**Al2Ga3InP6 (Cm): the biaxial strain in the (100) plane that gives the wanted minimum direct gap**

For Al2Ga3InP6 (Cm), the biaxial strain in the (100) plane giving a minimum direct gap of 1.06 eV (within 0.02 eV) is determined by a series of PBE runs in VASP 6.6.1. Calculations are available for 0, +0.8, +1.6 and +2.4 % only.

Starting at +0.8 %, a value of 1.35 eV is obtained. Too high a value is obtained, so a second run is made at +1.6 % to establish the direction. The result is 1.21 eV.

Linear estimation from the last two results gives about +2.46 %. At +2.4 %, the nearest setting available, 1.07 eV is obtained. With this, the tolerance is satisfied. In total, three runs were made.